Objective: identify which of 8 crystals of space group R-3m has a density of states near the Fermi level of 0.50 states/eV per atom, within 0.01 states/eV per atom. The density of states near the Fermi level is calculated for one candidate at a time with rev-vdW-DF2 in Quantum ESPRESSO. Structures used in these calculations had been relaxed with PBE. The following table gives the mean atomic mass of every candidate, which is available in advance.

```
candidate,mean atomic mass (u)
Al2SbP,52
In2SbP,96
Ga2SbP,73
TiWC2,64
NbWC2,75
PdPt4,177
TiTaC2,63
TaNbC2,74
```

In earlier results for crystals of space group R-3m, crystals with a higher mean atomic mass mostly also had a higher density of states near the Fermi level, and this is used to direct the search.

For Ga2SbP, the first crystal calculated, the density of states near the Fermi level comes out as 0.45 states/eV per atom. The value is too low. TaNbC2, with its higher mean atomic mass of 74 u, is calculated next and yields 0.35 states/eV per atom. Contrary to the guiding assumption, TaNbC2 gives a value further from the target. Mean atomic mass alone does not account for the result. Further candidates are calculated. To raise the result, NbWC2 is chosen, whose mean atomic mass is higher (75 u). Its value is 0.43 states/eV per atom. Below target. Selecting a higher mean atomic mass: In2SbP, mean atomic mass 96 u, result 0.50 states/eV per atom. This is the crystal that was looked for. No further candidates are examined.